For SnSiO4 (Pmn2_1), the task is to locate the biaxial strain in the (001) plane that gives a band gap of 2.31 eV, with a tolerance of 0.01 eV. The runs are done with r2SCAN in VASP. The crystal structures used here had been relaxed beforehand with PBE. It is worth keeping in mind that the runs are limited to a fixed set of settings, namely -1, -0.5, 0, +0.5 and +1 %.

We start at 0 % and obtain 2.44 eV.

That is too high, and a single run does not show which way to move, so a second run follows at -1 %. It gives 2.57 eV.

From a straight line through the two latest points, the target should lie near +1.00 %. The closest setting available, +1 %, yields 2.31 eV.

Since this lies within the tolerance, no further runs are needed. In total the search took three runs.